Using MACE with MACE-MPA-0, we look for the pressure at which the volume per atom of AlInCu2O4 (P-6m2) comes to 11.7 Å³, to within 0.1 Å³. Runs are possible only at 0, 2, 4 and 6 GPa.

Starting at 0 GPa yields 12.3 Å³.
The value so far is too high. Since pressure lowers the volume per atom, the next run moves to 2 GPa, which gives 12.1 Å³.
Following a straight line through the last two runs leads to about 6.0 GPa. At 6 GPa, nearest to that, the result is 11.7 Å³.
The target of 11.7 Å³ is met within the tolerance, and the search is complete after three runs.

Each run named in the text is listed here, earliest first.

| pressure (GPa) | volume per atom (Å³) |
|---|---|
| 0 | 12.3 |
| 2 | 12.1 |
| 6 | 11.7 |